At which biaxial strain in the (0001) plane does the density of BiSbTe2S (R3m) reach 6.901 g/cm³, within 0.010 g/cm³? PBE+D3(BJ) calculations in VASP 6.6.1 answer this. The accessible settings are limited to -2.4, -1.2, 0, +1.2 and +2.4 %.

A first calculation at -1.2 % returns 7.057 g/cm³.
It is known that stretching a crystal usually lowers its density. The value so far is too high, so the search continues with 0 %, which yields 6.979 g/cm³.
A straight line through the last two runs reaches the target at about +1.2 %. The nearest available setting, +1.2 %, gives 6.907 g/cm³.
The value falls within the tolerance, and no further runs are needed.